Target maximum atomic spin moment of Mn6GaAuC2 (P4/mmm) and the corresponding biaxial strain in the (100) plane

The question is at which biaxial strain in the (100) plane the maximum atomic spin moment of Mn6GaAuC2 (P4/mmm) comes to 2.98 μB, within 0.01 μB. It was answered by calculations with PBE using VASP 6.6.1. Calculations can be performed only at the following settings: -0.5, 0, +0.5 and +1 %.

The calculation at 0 %, the first of the series, gave 3.01 μB. The result exceeds the target. Since one run cannot indicate the direction, a further run was made at +1 %, which yielded 3.09 μB. A straight line through the last two runs reaches the target at about -0.37 %. The nearest available setting, -0.5 %, gave 2.98 μB. With this, the target was reached to within the tolerance after three runs in total.